There are 13 candidates, all of them crystals that contain boron. We want one with a band gap of 0.894 eV, accurate to 0.200 eV. The calculations use HSE06+D3(BJ), run in VASP. The geometries used here come from an earlier relaxation with PBEsol.

The table below gives the known mean atomic mass of every candidate.

| candidate | mean atomic mass (u) |
|---|---|
| Al3BAs4 (R3m) | 48.9 |
| AlB3As2P2 (Cm) | 33.9 |
| AlBSbAs (R3m) | 58.6 |
| AlBAsN (R3m) | 31.7 |
| Al2B2SbAsP2 (Cm) | 41.8 |
| Al2B2SbAs3 (Cm) | 52.8 |
| BAsO4 (I-4) | 25.0 |
| BN (zinc blende) | 12.4 |
| AlB2N3 (P3m1) | 15.1 |
| AlB2Sb2As (P3m1) | 61.2 |
| B4AsN3 (P-43m) | 20.0 |
| InBAs2 (R3m) | 68.9 |
| B2AsN (P-4m2) | 27.6 |

Earlier results give us a guide for crystals that contain boron. In them, the mean atomic mass and the band gap mostly move in opposite directions. So a higher mean atomic mass points to a smaller band gap. The search begins with Al2B2SbAs3, which gives 0.188 eV. The result falls short of the target. The next candidate should have a lower mean atomic mass. We take Al2B2SbAsP2, whose mean atomic mass is 41.8 u, and obtain 0.000 eV. This is unexpected. The result for Al2B2SbAsP2 is further from the target, although its mean atomic mass pointed the other way. Other factors besides the mean atomic mass must matter. We carry on. We are below the target. We therefore move to a lower mean atomic mass. The candidate AlB3As2P2 has 33.9 u and gives 0.678 eV. We draw a straight line through the last two results. It reaches the target near a mean atomic mass of 31.4 u. The closest candidate left is AlBAsN (31.7 u), which gives 0.977 eV. The tolerance is met. We have found the crystal after four runs.